Screening of crystals of space group I-4m2 by entropy at 298 K

Which of 11 crystals of space group I-4m2 has an entropy at 298 K of 8.77 J/(K·mol of atoms), within 1.00 J/(K·mol of atoms)? The entropy at 298 K is calculated with PBEsol in VASP for one candidate at a time.

The following table reports the volume per atom of each candidate from earlier calculations.

```
candidate  volume per atom (Å³)
TiSi2C3                   11.20
CdHg2Te3                  34.51
Mg2ZnTe3                  31.52
SiGe5                     22.26
LuYV2O8                   12.92
Lu2VAsO8                  12.68
CdHg2S3                   25.28
B3AsN2                     8.12
HfNiRuSi2                 14.11
TiNiRuSi2                 13.70
Ge5Sn                     24.70
```

Within crystals of space group I-4m2, earlier results link a larger volume per atom to a higher entropy at 298 K in most cases. The candidates are chosen accordingly. The first candidate is Ge5Sn, with an entropy at 298 K of 35.16 J/(K·mol of atoms). Too high a value calls for a smaller volume per atom, so B3AsN2 (8.12 Å³) follows. It gives 8.19 J/(K·mol of atoms). This is the crystal that was looked for, and the search ends.